# Dependence of the mean nearest-neighbour distance of RbYS2 (R-3m) on the biaxial strain in the (0001) plane

At what biaxial strain in the (0001) plane does the mean nearest-neighbour distance of RbYS2 (R-3m) come to 2.854 Å, within 0.002 Å? To find out, calculations were run with PBEsol in GPAW. Calculations are available only at the settings -3, -2, -1 and 0 %.

A first calculation at 0 % gives a value of 2.875 Å. At this stage the value was too high. It is known that stretching a crystal usually moves its atoms apart. The search therefore turned to −2 %, and the result was 2.854 Å. Since this value is within the tolerance of the target value, no further runs are needed.